### Which strain along [0001] under uniaxial stress brings the mean nearest-neighbour distance of InP (wurtzite) to a set value?

We look for the strain along [0001] under uniaxial stress that brings the mean nearest-neighbour distance of InP (wurtzite) to 2.5422 Å, with a tolerance of 0.0005 Å. Each run uses PBEsol in GPAW 26.7.0. You can run the calculation only at 0, +1.2, +2.4 and +3.6 %.

You start at 0 % and obtain 2.5392 Å. So far the result is too low. We know that stretching a crystal usually moves its atoms apart. This tells us which side to search, and the next run uses +1.2 %, which gives 2.5423 Å. With this result the search is complete. If you interpolate between the runs, you get about +1.16 % for exactly 2.5422 Å.